This search covers 9 crystals of space group Fm-3m. It seeks a net spin moment per atom of 1.5 μB (tolerance 0.1 μB) and calculates it with LDA in VASP for one candidate at a time. All crystal structures had first been relaxed with PBEsol. Candidates and their density of states near the Fermi level, known from earlier calculations:

| candidate | DOS within 0.2 eV of the Fermi level (states/eV per atom) |
|---|---|
| Ba2TaRuO6 | 0.39 |
| Cd2MoSiO6 | 0.44 |
| Sr2NiMoSe6 | 0.89 |
| Ba2FePbO6 | 0.24 |
| GaFe3 | 0.90 |
| Fe3Si | 1.03 |
| Mn3Si | 1.25 |
| BaSrRu2O6 | 0.81 |
| Co7Pt | 1.26 |

The choice is guided by earlier results for crystals of space group Fm-3m: where the density of states near the Fermi level is higher, the net spin moment per atom is mostly larger as well.

For Mn3Si, the first candidate, the result is 0.3 μB. The result falls short, so the search moves to a higher density of states near the Fermi level: Co7Pt (1.26 states/eV per atom) yields 1.5 μB. This is the crystal the search was for, and no further candidate is checked.